Target: surface energy of 0.589 J/m² (tolerance 0.100 J/m²). Candidates: 8 films that contain boron. Method: PBEsol, GPAW, one candidate per run. Earlier calculations give the following mean nearest-neighbour distance for each candidate.

```json
[
  {"candidate": "RhB(10-10)", "crystal structure": "NiAs type", "film": "8.7 Å", "mean nearest-neighbour distance (Å)": 2.084},
  {"candidate": "BaB6(110)", "crystal structure": "Pm-3m", "film": "9.0 Å", "mean nearest-neighbour distance (Å)": 1.890},
  {"candidate": "Al2BAs3(11-20)", "crystal structure": "P3m1", "film": "3.8 Å", "mean nearest-neighbour distance (Å)": 2.194},
  {"candidate": "ScTaB2(100)", "crystal structure": "Pmn2_1", "film": "4.7 Å", "mean nearest-neighbour distance (Å)": 2.050},
  {"candidate": "CoB(001)", "crystal structure": "Pnma", "film": "7.8 Å", "mean nearest-neighbour distance (Å)": 1.908},
  {"candidate": "AlB2(10-11)", "crystal structure": "P6/mmm", "film": "10.2 Å", "mean nearest-neighbour distance (Å)": 1.897},
  {"candidate": "MoB(001)", "crystal structure": "Cmcm", "film": "9.2 Å", "mean nearest-neighbour distance (Å)": 2.035},
  {"candidate": "B3BiSbAs(11-20)", "crystal structure": "P3m1", "film": "3.7 Å", "mean nearest-neighbour distance (Å)": 2.094}
]
```

The choice of the next candidate follows a trend seen in earlier results for films that contain boron: a larger mean nearest-neighbour distance mostly comes with a lower surface energy.

The search starts with B3BiSbAs(11-20), which gives 0.877 J/m².

Since the value is above the target, Al2BAs3(11-20) is chosen for its larger mean nearest-neighbour distance (2.194 Å). Result: 0.528 J/m².

This crystal fits the search, which ends after two runs.